**Finding the biaxial strain in the (10-10) plane that gives ScInO3 (R3c) the wanted in-plane stress**

Using r2SCAN in the unnamed code, we search for the biaxial strain in the (10-10) plane that gives ScInO3 (R3c) an in-plane stress of 1.28 GPa, within 0.30 GPa. Calculations were possible only at -1, -0.5, +0.5 and +1 %.

We start at -1 %, which gives -2.73 GPa. The value so far is too low. Since more stretching needs more tensile stress, the next setting should lie on the side that corrects this, so we try +0.5 %, which gives 1.35 GPa. With this result inside the tolerance, we can stop the search.